Among 16 crystals that contain cadmium, we look for a Young's modulus of 29.63 GPa, within 3.00 GPa. One candidate at a time, PBE calculations in the unnamed plane-wave code give the Young's modulus.

Earlier calculations give the formation energy for every candidate, as the following table shows.

| candidate | structure | formation energy (eV/atom) |
|---|---|---|
| ZnCd2Sb2P4 | P-42m | 0.1661 |
| ZnCd3Te2Se2 | Fmm2 | -0.5363 |
| Ti2CdGeO6 | R3 | -2.2237 |
| Cd2SeS | R-3m | -0.4953 |
| Cd2Sb2O7 | C2/m | -1.1789 |
| ZnCd3Se2S2 | Pmm2 | -0.6566 |
| CdSnP2 | I-42d | -0.1251 |
| Zn3CdTe2Se2 | Cmm2 | -0.5466 |
| ZnCd3Se4 | Pmm2 | -0.6414 |
| GaCd3C | Pm-3m | 0.7273 |
| Cd3Ni3Au2 | Pmmm | 0.0037 |
| ZnCdSb4 | F222 | 0.0051 |
| Zn3Cd3TeSe3S2 | P31m | -0.6207 |
| Mg2Zn3CdO6 | P31m | -1.7481 |
| ZnCd5SeS5 | P3m1 | -0.6528 |
| ZnCd3O4 | Pm-3m | -1.0070 |

Earlier results for crystals that contain cadmium suggest a rule of thumb. If the formation energy is higher, the Young's modulus is mostly lower, and this steers the search. We start with Cd2Sb2O7, which gives 61.80 GPa. The result is too high. Next comes Cd2SeS, whose formation energy is higher at -0.4953 eV/atom, and it yields 78.36 GPa. For Cd2SeS, the value goes the wrong way, which shows that the formation energy is not all that counts. We need a lower result, so we take GaCd3C, with a higher formation energy of 0.7273 eV/atom. The calculation gives 32.00 GPa. This crystal meets the target of 29.63 GPa, so the search ends after three runs.